# Finding which of the crystals that contain hydrogen reach a wanted density

This section asks which of 13 crystals that contain hydrogen reaches a density of 1.440 g/cm³, to within 0.200 g/cm³. Candidates are calculated one by one with PBE in SIESTA. The table below gives the known mean atomic mass for every candidate.

```
candidate                  mean atomic mass (u)
Li2PtH4 (I4/mmm)                             30
BaInCuH6 (F-43m)                             36
KH (rock salt)                               20
ZnAgH3 (cubic perovskite)                    35
LaH2F (P6/mmm)                               40
RbKH2 (P4/mmm)                               32
SrMgH4 (Cmc2_1)                              19
ZrHgH6 (R-3m)                                37
W3H8 (Cmmm)                                  51
Na2HCl (P4/mbm)                              21
ZrH2 (I4/mmm)                                31
CdHClO (P6_3mc)                              41
Na3LiH4 (Pm-3m)                              10
```

Earlier results for crystals that contain hydrogen point to a relation between mean atomic mass and density. A higher mean atomic mass mostly comes with a higher density. The search is guided by this relation.

Beginning with W3H8, the calculated density is 10.136 g/cm³.

The result is above the target. The next candidate, SrMgH4, has a lower mean atomic mass of 19 u and gives 2.534 g/cm³.

A straight line through the last two results puts the target at a mean atomic mass of about 14 u. Of the crystals left, Na3LiH4 comes nearest (10 u) and gives 1.288 g/cm³.

The result meets the target of 1.440 g/cm³ within the tolerance. This crystal is the one sought, and the search ends after three runs.